The question is which of 10 crystals that contain tin has a Debye temperature of 544.18 K, within 10.00 K. The Debye temperature is calculated with PET-OMAD-S in UPET 0.3.1, for one candidate at a time.

The table below lists the mean atomic mass of each candidate. These values are already known.

| candidate | mean atomic mass (u) |
|---|---|
| GeSn2S3 (P-3m1) | 67.70 |
| SiGeSnN4 (I2_12_12_1) | 39.35 |
| Cd2Sn2TeSe3 (P4/mmm) | 103.34 |
| AuPdSn8 (C222) | 125.31 |
| Cu3Au4PdSn4 (C2/m) | 129.98 |
| TiSn3Te3SeS4 (Cm) | 82.83 |
| SiGe4Sn3 (P-43m) | 84.34 |
| Si7SnC8 (Pm) | 25.71 |
| GeSn2Te2Se2 (C2/m) | 103.31 |
| ZnSn2Pb3Te6 (C2/m) | 140.83 |

Earlier results for crystals that contain tin show that those with a higher mean atomic mass mostly have a lower Debye temperature. This guides the choice.

1. The search starts with Cu3Au4PdSn4. It gives 193.32 K.
2. The value is too low. So the search moves to a lower mean atomic mass. The next candidate is TiSn3Te3SeS4 (82.83 u), which gives 196.71 K.
3. This lies below the target. A crystal with a lower mean atomic mass is tried next: Si7SnC8, at 25.71 u. The result is 926.31 K.
4. A straight line through the last two results puts the target at a mean atomic mass of about 55.63 u. Of the candidates left, GeSn2S3 comes nearest, at 67.70 u. It gives 282.33 K.
5. A linear estimate from the last two results places the target near a mean atomic mass of 50.63 u. The closest remaining candidate is SiGeSnN4 (39.35 u). It gives 542.45 K.

SiGeSnN4 gives 542.45 K, which meets the target.